### Candidates among crystals that contain germanium for a specified formation energy

The aim is to find, among 13 crystals that contain germanium, a crystal with a formation energy of -0.601 eV/atom, to within 0.050 eV/atom. Each candidate is calculated in turn with SevenNet-0 in SevenNet. For each candidate, the mean nearest-neighbour distance is already known from earlier calculations:

```
candidate	mean nearest-neighbour distance (Å)
Ba2Si3Ge (P-1)	2.711
Co3NiSiGe (P3m1)	2.344
ZrTiSiGe (Pm)	2.590
Hf5GeN8 (Pm)	2.007
ScNiGe (P-62m)	2.578
Sc2SiGe (Amm2)	2.641
Ge3Te2Se (I4/mmm)	2.872
Ni2Pd2SiGe3 (Pm)	2.388
GeTe (NiAs type)	3.013
La2NbCrGe6 (P-3m1)	2.671
SiGe2PbO8 (P3m1)	1.712
Si2GeSn3S12 (P1)	2.245
GeSnO4 (C2)	1.827
```

Earlier results for crystals that contain germanium show that those with a larger mean nearest-neighbour distance mostly have a higher formation energy. I use this to guide the choice.

The first candidate is GeSnO4, and its formation energy comes out as -1.496 eV/atom.

That is too low, so I turn to a crystal with a larger mean nearest-neighbour distance: ScNiGe, at 2.578 Å. It gives -0.813 eV/atom.

From a straight line through the two latest results, the target lies near a mean nearest-neighbour distance of 2.811 Å. Ge3Te2Se, with 2.872 Å, is closest and gives -0.133 eV/atom.

Fitting a straight line to the last two results gives a mean nearest-neighbour distance of about 2.670 Å. The nearest candidate left is La2NbCrGe6, at 2.671 Å, which gives -0.587 eV/atom.

That puts it within the tolerance of the target, so this is the crystal sought, found after four runs.